We ask which of 13 crystals that contain osmium has a formation energy of -1.932 eV/atom, within 0.100 eV/atom, and calculate the formation energy one candidate at a time with PBE+U in VASP 6.6.1.

The following table collects the volume per atom of the candidates, taken from earlier calculations.

| candidate | structure | volume per atom (Å³) |
|---|---|---|
| La4Fe2Os4O19 | I222 | 12.9 |
| Cr2OsO6 | P4_2/mnm | 10.7 |
| EuFe10Os2 | Immm | 13.4 |
| La5MnOs3O16 | P-1 | 13.3 |
| Gd2GaOs2B2 | C2/c | 16.4 |
| Eu2Ga10Os3 | P4/mbm | 17.8 |
| GdHo2NiOs | C2/m | 23.4 |
| GdOs4B4 | P4_2/n | 12.8 |
| Ca2VOsO6 | P2_1/c | 11.7 |
| EuOsC2 | Cmcm | 15.7 |
| Gd10Zn4Ru3Os3 | R3 | 22.8 |
| Eu2GaOs5Si8 | I4/mmm | 15.6 |
| Sr4VOsO8 | Cmmm | 14.0 |

The choice follows a trend in earlier results for crystals that contain osmium: a larger volume per atom usually comes with a higher formation energy.

1. We begin with EuOsC2, which gives 0.118 eV/atom.
2. The result exceeds the target. We therefore pick Cr2OsO6, whose volume per atom is smaller at 10.7 Å³, and obtain -1.947 eV/atom.

That matches the target of -1.932 eV/atom, and the search stops after two runs.